**Tuning the volume per atom of SrCu2As2 (P-3m1) by biaxial strain in the (0001) plane**

Goal: a volume per atom of 20.930 Å³ (within 0.030 Å³) for SrCu2As2 (P-3m1), reached by changing the biaxial strain in the (0001) plane. Calculations were done with CHGNet 0.3.0 in the chgnet package. The possible settings were -2.4, -1.2, 0, +1.2 and +2.4 %, and runs were restricted to these.

The search began at 0 %. The result was 21.086 Å³. Because stretching a crystal usually gives it more volume and the last result was too high, the next setting followed directly: −1.2 %. Its run gave 20.921 Å³. This was close enough to 20.930 Å³, which ended the search after two runs.